The task is to find the pressure at which the mean nearest-neighbour distance of Ta2WMoN4 (P3m1) reaches 2.166 Å, within 0.001 Å, using PET-OMAD-S calculations in UPET. Runs are possible at 0, 2, 4 and 8 GPa only, so the answer has to be one of these settings.

Starting at 4 GPa, the calculation gives 2.159 Å. With the value too low, the choice of the next setting follows from the fact that pressure usually brings the atoms closer together. It is 0 GPa, with a result of 2.166 Å. Here the target of 2.166 Å is met within the tolerance, after two runs in total.